Finding the right elastic constant C11 among crystals that contain tin

Goal: find which of 11 crystals that contain tin has an elastic constant C11 of 135.05 GPa, within 10.00 GPa. We calculate the elastic constant C11 one candidate at a time with PBE in the unnamed code. Earlier calculations give the volume per atom for all candidates, collected in this table.

```
candidate    structure  volume per atom (Å³)
SiGe3Sn2N8        R-3m                 11.03
Sn3N4           P6_3/m                 17.16
Ge3Sn3N8          R-3m                 11.95
Ni6Sn2C          P-62m                 12.55
Si14GeSn         P-42m                 21.44
MgSnO3             R-3                 11.71
CuAgSn          I4/mmm                 19.03
Mg4SiSn3As8       P3m1                 27.62
La2Sn         P6_3/mmc                 32.26
Li2SnF6          P-31m                 11.34
ZrSn3S8           R-3m                 24.50
```

The choice is guided by earlier results for crystals that contain tin, where a larger volume per atom mostly came with a lower elastic constant C11. First candidate: SiGe3Sn2N8, with an elastic constant C11 of 416.74 GPa. The last result is above the target, so the search moves to a larger volume per atom. Mg4SiSn3As8, with 27.62 Å³, gives 73.46 GPa. Linear estimate: a volume per atom of about 24.64 Å³. The nearest remaining candidate is ZrSn3S8 at 24.50 Å³, which gives 71.41 GPa. Not what the rule of thumb predicted: ZrSn3S8 is further off. Volume per atom isn't everything here. On to the next. Since the result is below the target, I picked Si14GeSn, whose volume per atom is smaller, at 21.44 Å³. It came out at 140.07 GPa. That matches 135.05 GPa within the tolerance, so this is our crystal.